Calculations with r2SCAN in the unnamed plane-wave code are used to determine the biaxial strain in the (0001) plane at which the strain normal to the plane of Ru2B3 (P6_3/mmc) equals -0.184 %, within 0.040 %. Calculations are available only at the following settings: -1, -0.5, +0.5 and +1 %.

The first run, at +1 %, gives -0.396 %.
It is known that a crystal that is stretched in a plane usually gets thinner across it. As the value was too low, the search moved to -0.5 %, and the result was 0.202 %.
A linear estimate based on the last two runs points to about +0.47 %, and the nearest available setting, +0.5 %, yields -0.198 %.
The deviation from the target is within the tolerance. The search therefore ends.

The table below lists all runs described above, in the order in which they were made.

```
strain (%)  normal strain (%)
1                      -0.396
-0.5                    0.202
0.5                    -0.198
```